Which share of In replaced by Mn gives InN (wurtzite) the wanted lattice parameter a

Using the unnamed code with HSEsol, we vary the share of In replaced by Mn for InN (wurtzite) until its lattice parameter a comes to 3.4979 Å, within 0.0020 Å. We can run the calculation at 0, 4.17, 6.25 and 12.5 %, but not at any other setting.

A first run at 4.17 % yields 3.5069 Å. Too high, but a single run does not tell us the direction. At 12.5 % the result is 3.4735 Å. Drawing a straight line through the last two points gives about 6.4 %. The nearest setting we can use, 6.25 %, yields 3.4983 Å. This is within the tolerance, so the search stops here.